# Finding the biaxial strain in the (0001) plane at which SiGe3Sn2 (P3m1) reaches a target volume per atom

The question is at which biaxial strain in the (0001) plane the volume per atom of SiGe3Sn2 (P3m1) reaches 26.62 Å³, within 0.06 Å³. We answer it with PET-OMAD-S calculations in UPET 0.3.1. Any run has to use one of -1.5, -0.75, 0, +0.75 and +1.5 %. Settings in between are not available.

The first run, at 0 %, gives 26.02 Å³. The value so far is too low. Since stretching a crystal usually gives it more volume, the next setting to try is +0.75 %, and it gives 26.31 Å³. Drawing a line through the last two points puts the target near +1.55 %. We take +1.5 %, the closest option, and get 26.61 Å³. That lands within the tolerance around the target 26.62 Å³, and we stop.